Which pressure brings the volume per atom of NaZnCO3F (P-6m2) to a set value?

We look for the pressure that brings the volume per atom of NaZnCO3F (P-6m2) to 10.69 Å³, with a tolerance of 0.04 Å³. Each run uses vdW-DF-cx in VASP. For this task, you pick your runs from 0, 2, 4 and 6 GPa and from nothing else.

The first run, at 0 GPa, gives 11.40 Å³. The current value is too high. From physics we know that pressure lowers the volume per atom, so 2 GPa is the sensible next choice. It yields 11.14 Å³. The last two runs, joined by a straight line, suggest about 5.5 GPa. The closest available choice is 6 GPa, and it yields 10.70 Å³. That meets the target within the tolerance. The search ends here, after three runs.